The question here: at what share of Ge replaced by Bi does the lattice parameter c of SiGe3 (C2/m) reach 7.075 Å, within 0.010 Å? We answer it with PET-OMat-S calculations in UPET 0.3.1. Keep in mind that the runs are limited to 0, 4.17, 8.33 and 16.67 %.

Our first calculation is at 4.17 %, and it gives 7.012 Å. This lies below the target. To see which way the value moves, we run at 16.67 % as well and get 7.220 Å. From a linear estimate, the target should lie near 8.0 %. The closest setting available is 8.33 %, giving 7.075 Å. That is within the tolerance, so the search ends here after three runs.